**Tuning the mean nearest-neighbour distance of MgZn3O4 (Pm) by share of Zn replaced by Cd**

To determine the share of Zn replaced by Cd that gives MgZn3O4 (Pm) a mean nearest-neighbour distance of 2.1000 Å (within 0.0060 Å), I performed calculations with MACE-MPA-0+D3(BJ) in MACE. The available data are limited to the settings 0, 16.7, 50, 83.3 and 100 %.

The first run, at 16.7 %, gives 1.9903 Å. That is too low, but from one point alone I cannot tell which direction raises it. I therefore tried 50 % and obtained 2.0210 Å. I continued in the same direction, to 83.3 %, since the previous step had not gone far enough. The result there is 2.0643 Å. That step was in the right direction but too short. The next run, further on at 100 %, gives 2.1030 Å. That is close enough to 2.1000 Å, and the search is complete.